For NbSi2BiO8 (I-4m2), we search for the strain along [001] under uniaxial stress that brings the volume per atom to 11.96 Å³. A result within 0.01 Å³ counts as a match. The method is PBE, and the program is VASP. The runs are limited to 0, +0.75, +1.5 and +2.25 %.

The first run is at +1.5 %. It gives 11.93 Å³.

It is known that stretching a crystal usually gives it more volume. The current value is too low, so the next setting was +2.25 %. This run gave 11.96 Å³.

So the target of 11.96 Å³ is met within the tolerance. It took two runs.